Which of 15 crystals of the Cu3Au type reaches a Debye temperature of 234.3 K, within 10.0 K? Each candidate is calculated in turn with PBEsol in GPAW.

Earlier calculations give the mean nearest-neighbour distance of each candidate, as listed in the table below.

<table>
<tr><th>candidate</th><th>mean nearest-neighbour distance (Å)</th></tr>
<tr><td>HfCo3</td><td>2.60</td></tr>
<tr><td>YAl3</td><td>2.99</td></tr>
<tr><td>Pt3Sn</td><td>2.83</td></tr>
<tr><td>TaZn3</td><td>2.74</td></tr>
<tr><td>HfZn3</td><td>2.81</td></tr>
<tr><td>CaPb3</td><td>3.43</td></tr>
<tr><td>NiMo3</td><td>2.71</td></tr>
<tr><td>Mg3Bi</td><td>3.22</td></tr>
<tr><td>MgAu3</td><td>2.89</td></tr>
<tr><td>NbZn3</td><td>2.74</td></tr>
<tr><td>ZrCo3</td><td>2.61</td></tr>
<tr><td>Mg3Ni</td><td>2.90</td></tr>
<tr><td>LuPd3</td><td>2.84</td></tr>
<tr><td>Mg3Hg</td><td>3.08</td></tr>
<tr><td>YTl3</td><td>3.30</td></tr>
</table>

Earlier results for crystals of the Cu3Au type show that those with a larger mean nearest-neighbour distance mostly have a lower Debye temperature. The choice of candidate follows this rule.

The calculation for Mg3Bi, taken first, yields 207.3 K. The result is too low, which points to a smaller mean nearest-neighbour distance. The next candidate is therefore Mg3Hg, with a mean nearest-neighbour distance of 3.08 Å, and it gives 228.8 K. The result meets the target of 234.3 K within the tolerance, so this is the crystal sought.